The aim was to find which of 8 crystals of space group Pmmn has a minimum direct gap of 2.88 eV to within 0.08 eV. Candidates were calculated one after another with the unnamed plane-wave code at the PBEsol level. The following table lists the candidates together with their formation energy, taken from earlier calculations.

| candidate | formation energy (eV/atom) |
|---|---|
| V2O5 | −2.32 |
| ScInN2 | −0.91 |
| ZrHfO4 | −3.51 |
| Nb2O5 | −2.70 |
| Nb2S5 | −0.66 |
| ScGaN2 | −1.08 |
| Ta2O5 | −2.88 |
| ScAlN2 | −1.63 |

Among crystals of space group Pmmn, a higher formation energy has been found in earlier results to go mostly with a smaller minimum direct gap, and the selection was guided accordingly.

The search was started with ScAlN2, giving 0.82 eV.

A crystal with a lower formation energy was required, since the result was too low. For ZrHfO4, with −3.51 eV/atom, the calculation yielded 4.17 eV.

This result is too high, so a crystal with a higher formation energy was chosen next: V2O5, whose formation energy is −2.32 eV/atom. It gave 2.08 eV.

A straight line through the last two results put the target at a formation energy of about −2.78 eV/atom. Of the candidates left, Nb2O5 came nearest, at −2.70 eV/atom, and gave 2.90 eV.

This crystal matches the target of 2.88 eV within the tolerance and was accordingly taken as the result of the search.